# Worked example: finding the strain along [001] under uniaxial stress at which GeSn2N4 (P2_1/m) reaches a chosen minimum direct gap

We want the strain along [001] under uniaxial stress that brings the minimum direct gap of GeSn2N4 (P2_1/m) to 1.79 eV, with a tolerance of 0.01 eV. To find it, we run calculations with HSE06@PBE in GPAW at several settings. A relaxation with PBEsol provided the crystal structures for these calculations. Keep in mind that results can be obtained for -2, -1, 0, +1 and +2 % only, so those are the settings we can check.

We start at −2 %. The result is 1.87 eV.

We began at one end of the range and got a value above the target. The search can only continue in one direction now. Trying 0 % gives 1.82 eV.

Using a linear estimate through the last two points gives about +1.2 %. The nearest setting is +1 %, and there the value is 1.78 eV.

The result falls within the tolerance, so the search is finished after three runs.

For reference, here are all the runs from this exercise, in the order they were carried out.

```
strain (%)  minimum direct gap (eV)
−2                             1.87
0                              1.82
1                              1.78
```